Runs with WC in SIESTA are made on 12 crystals that contain strontium, one candidate at a time, to find one with a band gap of 3.0 eV to within 0.2 eV.

Earlier calculations give the following values of formation energy for the candidates.

<table>
<tr><th>candidate</th><th>structure</th><th>formation energy (eV/atom)</th></tr>
<tr><td>BaSrTiSnO6</td><td>F-43m</td><td>−2.86</td></tr>
<tr><td>Sr2CaTe3</td><td>P-3m1</td><td>−1.80</td></tr>
<tr><td>Sr2HfTiO6</td><td>Amm2</td><td>−3.49</td></tr>
<tr><td>Sr2HfSnO6</td><td>P4/mmm</td><td>−2.94</td></tr>
<tr><td>Sr2BrN</td><td>R-3m</td><td>−1.68</td></tr>
<tr><td>SrCaPI</td><td>P4/mmm</td><td>−1.36</td></tr>
<tr><td>SrMgF4</td><td>P4/mmm</td><td>−3.70</td></tr>
<tr><td>Sr3Bi2O8</td><td>R-3m</td><td>−1.74</td></tr>
<tr><td>Sr2TaFeO6</td><td>P4/mmm</td><td>−2.90</td></tr>
<tr><td>Sr2HfRuO6</td><td>I4/m</td><td>−2.89</td></tr>
<tr><td>Sr2MgB2O6</td><td>C2/m</td><td>−2.96</td></tr>
<tr><td>SrHfTiPbO6</td><td>F-43m</td><td>−3.01</td></tr>
</table>

As a guide: in earlier results for crystals that contain strontium, a higher formation energy usually came with a smaller band gap.

The first candidate is Sr2BrN, and its band gap comes out as 2.0 eV.

Below target, hence a candidate with a lower formation energy: Sr2CaTe3, with −1.80 eV/atom, giving 1.7 eV.

Sr2CaTe3 went the wrong way, contrary to the rule of thumb. Clearly formation energy does not settle the matter on its own, and we carry on. As the result is below the target, the next candidate should have a lower formation energy. BaSrTiSnO6, at −2.86 eV/atom, comes out at 2.9 eV.

This crystal is the one sought, and the search ends.